# Search for the biaxial strain in the (001) plane that gives SiGeSn2 (Pmm2) the wanted volume per atom

At which biaxial strain in the (001) plane does the volume per atom of SiGeSn2 (Pmm2) reach 27.76 Å³, within 0.02 Å³? This was determined with GFN1-xTB calculations in tblite. Runs are restricted to -0.75, 0, +0.75 and +1.5 %.

The first run, at +1.5 %, gives 27.87 Å³.

Given that stretching a crystal usually gives it more volume, and that the value so far is too high, the next setting is +0.75 %. It gives 27.76 Å³. That is close enough to 27.76 Å³, and the search concludes after two runs.